The question is which biaxial strain in the (001) plane brings the band gap of ZnTe (zinc blende) to 0.83 eV within 0.01 eV. I calculate this with LDA in Elk 10.4.9. All structures come from an earlier relaxation with PBEsol. Only the settings -1.5, 0, +1.5 and +3 % can be calculated here.

My first run is at 0 % and yields 1.10 eV. This is above the target, and one run does not show which way to move. A second run at +3 % gives 0.83 eV. It meets the target of 0.83 eV within the tolerance, so I made no further runs.